# Searching among crystals that contain magnesium for a given effective hole mass

The aim is to identify, among 11 crystals that contain magnesium, one with an effective hole mass of 1.071 mₑ within 0.050 mₑ, and to this end the candidates are calculated one at a time with LDA in GPAW 26.7.0. As a starting point, the table below collects the minimum direct gap of each candidate, as obtained in earlier calculations.

| candidate | structure | minimum direct gap (eV) |
|---|---|---|
| MgZnCdTe3 | P3m1 | 0.982 |
| MgSi2GeO6 | R3 | 3.342 |
| Na2Mg3Te4 | P-43m | 2.111 |
| MgSe | rock salt | 2.622 |
| MgGeO3 | R-3 | 4.311 |
| MgCd2HgTe4 | Pm | 0.498 |
| Mg6Te2SeS3 | P3m1 | 1.336 |
| Mg2SnS3 | P-3m1 | 1.323 |
| Mg2SiSnN4 | I-4 | 2.635 |
| Mg6ZnCdS8 | Cmmm | 0.822 |
| Mg2SiGeN4 | P2_1 | 3.836 |

Earlier results for crystals that contain magnesium show that those with a larger minimum direct gap mostly have a larger effective hole mass, and this trend guides the choice of candidates.

Starting with MgCd2HgTe4, the calculation gives an effective hole mass of 0.134 mₑ.

This falls short of the target, and the search therefore turns to a crystal with a larger minimum direct gap, namely MgSe (2.622 eV). Its result is 0.341 mₑ.

Because the value is below the target, MgGeO3 is tried next, since its minimum direct gap of 4.311 eV is larger. It returns 1.990 mₑ.

A linear estimate based on the last two results suggests a minimum direct gap of about 3.370 eV. Of the remaining crystals, MgSi2GeO6 (3.342 eV) lies nearest to this, and its result is 1.173 mₑ.

The result lies above the target, so the next candidate should have a smaller minimum direct gap. This is Mg2SiSnN4, whose minimum direct gap is 2.635 eV, and it yields 1.072 mₑ.

The search therefore ends with this crystal, which matches the target of 1.071 mₑ after five runs.